A target shear modulus among crystals of two elements

This search goes through 11 crystals of two elements one at a time, calculating the shear modulus with PBE+SOC in SIESTA 5.4.2, until one reaches 50.7 GPa within 6.0 GPa. The volume per atom of each candidate is already known from earlier calculations:

```json
[
  {"candidate": "InN", "structure": "zinc blende", "volume per atom (Å³)": 16.472},
  {"candidate": "InN", "structure": "wurtzite", "volume per atom (Å³)": 16.475},
  {"candidate": "MgTe", "structure": "zinc blende", "volume per atom (Å³)": 35.046},
  {"candidate": "ZrN", "structure": "rock salt", "volume per atom (Å³)": 12.206},
  {"candidate": "MgS", "structure": "zinc blende", "volume per atom (Å³)": 23.620},
  {"candidate": "CsF", "structure": "P6_3/mmc", "volume per atom (Å³)": 33.325},
  {"candidate": "BaO", "structure": "rock salt", "volume per atom (Å³)": 21.845},
  {"candidate": "BaSe", "structure": "rock salt", "volume per atom (Å³)": 37.118},
  {"candidate": "BaS", "structure": "rock salt", "volume per atom (Å³)": 33.514},
  {"candidate": "HfN", "structure": "rock salt", "volume per atom (Å³)": 11.735},
  {"candidate": "CsF", "structure": "zinc blende", "volume per atom (Å³)": 35.790}
]
```

Earlier results for crystals of two elements suggest that the shear modulus is mostly lower where the volume per atom is larger, and the search uses this as a guide.

The search starts with CsF (P6_3/mmc), giving 4.2 GPa.

Since the value falls short, we chose MgS, with a smaller volume per atom of 23.620 Å³, and obtained 19.1 GPa.

The result is below the target, so we moved to InN (wurtzite), whose volume per atom is smaller at 16.475 Å³. It gives 47.2 GPa.

This meets the target of 50.7 GPa, so it is the crystal in question.